Using WC in SIESTA, the band gap of 15 crystals of space group P4mm is calculated one at a time until one comes to 0.34 eV, within 0.07 eV. Before these calculations, the structures had been relaxed with PBE.

The mean atomic mass of each candidate is already known and is listed below.

```
candidate   mean atomic mass (u)
BaTi2SnO6                     45
MnAlNiPd                      62
CsY2AsC                       80
BaCaTi2O6                     37
Ba2ZrTiO6                     51
BaSrTi2O6                     42
Mg2ZnHgO4                     47
BaTi2PbO6                     54
HfCu3Sb2                     102
ZrHfCo6B                      70
TiZn2Ni2Au                    82
Ba2HfTiO6                     60
FeCu3Sb2                      82
Mg2ZnCdO4                     36
NaRu2BiO6                     53
```

In earlier results for crystals of space group P4mm, the ones with a higher mean atomic mass were mostly the ones whose band gap was smaller, and that guided the order of the search. The first calculation, for HfCu3Sb2, gave 0.00 eV. The value is too low, so the next choice was TiZn2Ni2Au, whose mean atomic mass is lower at 82 u. It came out at 0.00 eV. The result lies below the target. The next candidate was CsY2AsC, with a lower mean atomic mass of 80 u, and it gave 0.36 eV. Since that is close enough to 0.34 eV, this crystal is the one the search was meant to find, and the search ends after three runs.